The minimum direct gap of Zr3HfO8 (Pmm2) was to be brought to 4.033 eV, within 0.004 eV, by choice of the biaxial strain in the (010) plane. The runs used PBEsol in SIESTA. Runs were possible only at the following settings: 0, +1, +2 and +3 %.

The search began at 0 %, which gave 4.090 eV. After the first run at an extreme setting gave a value that was too high, the search was limited to settings on one side. The result for +2 % was 4.031 eV. That met the target of 4.033 eV within the tolerance, so the search stopped. Interpolation between the runs put the exact value of 4.033 eV at about +1.93 %.